The question is which pressure gives AlCo (CsCl type) a density of 6.35 g/cm³, allowing 0.01 g/cm³. It is settled by PET-OMAD-S calculations in UPET. Of all possible settings, only 0, 1.5, 3 and 6 GPa are covered by calculations.

Starting at 1.5 GPa yields 6.40 g/cm³. So far the result is too high, and pressure raises the density. The search therefore moves to 0 GPa, which gives 6.35 g/cm³. With that, the result lies within the tolerance, and the search stops after two runs.